The question is which of these 11 crystals with the Heusler structure that contain germanium has a mean nearest-neighbour distance of 2.7279 Å, within 0.0100 Å. The mean nearest-neighbour distance is calculated with PBEsol in GPAW 26.7.0, one candidate at a time.

The following list gives the mean atomic mass of each candidate, known in advance.

\begin{tabular}{lr}
\hline
candidate & mean atomic mass (u) \\
\hline
Ni2AuGe & 96.7 \\
InAg2Ge & 100.8 \\
ScRuGe2 & 72.8 \\
BeCo2Ge & 49.9 \\
LiNi2Ge & 49.2 \\
MnFe2Ge & 59.8 \\
Li2AgGe & 48.6 \\
LiAg2Ge & 73.8 \\
AgPd2Ge & 98.3 \\
Co2PdGe & 74.2 \\
FeCo2Ge & 61.6 \\
\hline
\end{tabular}

Earlier results for crystals with the Heusler structure that contain germanium show that those with a higher mean atomic mass mostly have a larger mean nearest-neighbour distance. That guides the choice of the next candidate. Starting with InAg2Ge, the calculated mean nearest-neighbour distance is 2.9076 Å. Too high. The next candidate is LiAg2Ge, whose mean atomic mass is lower at 73.8 u, and it gives 2.7307 Å. That result is within the tolerance of the target, so this is the crystal the search was after.